Using PBEsol in VASP 6.6.1, I calculate the substitution energy of 9 silver-doped crystals one at a time until one gives 2.8 eV within 0.1 eV.

Earlier calculations provide the distance to the site's neighbours for each candidate, as follows.

| candidate | crystal structure | defect | mean distance to neighbours (Å) |
|---|---|---|---|
| ZrTi2PtSi4 | Pm | Ag-doped, cell of 32 atoms | 2.6897 |
| Au2P3 | C2/m | Ag-doped, cell of 30 atoms | 2.3732 |
| Li2PtH4 | I4/mmm | Ag-doped, cell of 28 atoms | 1.6896 |
| CdCu2SnTe4 | I-42m | Ag-doped, cell of 32 atoms | 2.7158 |
| CuP2 | P2_1/c | Ag-doped, cell of 24 atoms | 2.4928 |
| Li4Zn4As3P | P-43m | Ag-doped, cell of 24 atoms | 2.5882 |
| LaMg2 | cubic Laves | Ag-doped, cell of 24 atoms | 2.9560 |
| Li2InNi | F-43m | Ag-doped, cell of 32 atoms | 2.6530 |
| RbCuO | I4/mmm | Ag-doped, cell of 36 atoms | 2.0473 |

My choice was guided by earlier results for silver-doped crystals. In these, a larger distance to the site's neighbours mostly comes with a lower substitution energy.

The first candidate is Ag-doped LaMg2, with a substitution energy of -0.3 eV.

Since the value is below the target, I choose Ag-doped Li2PtH4, whose distance to the site's neighbours is smaller at 1.6896 Å. Its result is 2.8 eV.

This crystal meets the target of 2.8 eV, which ends the search.